Using PBEsol in Quantum ESPRESSO 7.5, we search for the biaxial strain in the (001) plane at which the minimum direct gap of Ge2SiN4 (I-42d) equals 2.74 eV to within 0.01 eV. In answering this, we are restricted to the settings at which a run can be made, namely -1.5, -1, -0.5 and 0 %.

Our first run is made at 0 % and returns 2.67 eV.

The first run was made at one end of the range of settings, and its value came out too low. Only settings on one side of it are left to try, so we turn next to -0.5 %, which gives 2.74 eV. That falls within the tolerance, so no further runs are needed, and the search is complete after two runs.